The question is at which biaxial strain in the (0001) plane the minimum direct gap of CdTe (wurtzite) reaches 0.45 eV, within 0.01 eV. It is answered by PBE calculations in CP2K. Runs may be carried out at 0, +1, +2 and +3 %, and at no other settings.

At 0 %, a value of 0.56 eV is found in the first run. Too high a value was returned by the first run, made at an extreme setting. This left settings on a single side, of which +1 % was taken next. It gave 0.53 eV. From a straight line through the last two results, the target is expected near +3.7 %. The run is made at +3 % and gives 0.39 eV. Linear estimation from the last two runs points to about +2.1 %, so +2 % is used as the nearest setting. This yields 0.45 eV. Since the tolerance is satisfied, the search stops at this point, after four runs.